The aim is to set the share of In replaced by Al so that In2O3 (R-3c) reaches a band gap of 4.444 eV, to within 0.500 eV. Calculations with PBE in VASP are used for this. Bear in mind that the runs are limited to 25, 50, 75 and 100 %.

A first calculation at 50 % gives 2.279 eV.

That is too low. A second point is needed to see the trend. At 75 % the value is 3.499 eV.

On a straight line through the last two results, the target lies at about 94 %. At 100 %, the nearest available setting, we get 5.853 eV.

The target of 4.444 eV lies between the results for 75 % and 100 %. These are neighbouring settings. Neither result is within the tolerance. The closest is 75 %, at 3.499 eV. A straight line between the two reaches the target at about 85 %.

The runs above are summarised in the table that follows, in the order in which they were made.

```
share replaced (%)	band gap (eV)
50	2.279
75	3.499
100	5.853
```